**The hunt through crystals that contain scandium for a given band gap**

Among 13 crystals that contain scandium, we look for one whose band gap is 0.76 eV, give or take 0.10 eV, using PBEsol in VASP 6.6.1 to calculate one candidate after another.

The following table lists the formation energy of the candidates, known from earlier calculations.

```
candidate	structure	formation energy (eV/atom)
ScZn2S3F	P-6m2	-1.446
ScAl2InN4	R3m	-1.060
LaScO3	R32	-3.473
KScNb2O6	Amm2	-2.668
SrSc2HfO6	P4/mmm	-2.955
Sc3CoB2C2	Imm2	-0.390
YSc4BN6	P4mm	-1.383
Sc3AlGa4P8	Fmm2	-0.560
ScGaN2	R3m	-1.091
ScIn3Bi2N6	C2	0.030
Sc4ZrHfO10	Amm2	-3.634
Sc2Al2GaSb5	Imm2	-0.191
YSc2B3N6	C2	-1.103
```

A pattern from earlier results for crystals that contain scandium helps here: those whose formation energy is higher mostly have a band gap that is smaller.

First up is Sc3AlGa4P8, which gives 1.03 eV.

That is too high, so the next candidate should have a higher formation energy: Sc2Al2GaSb5, at -0.191 eV/atom. It gives 0.70 eV.

After two runs, Sc2Al2GaSb5 delivers 0.70 eV, which meets the target of 0.76 eV.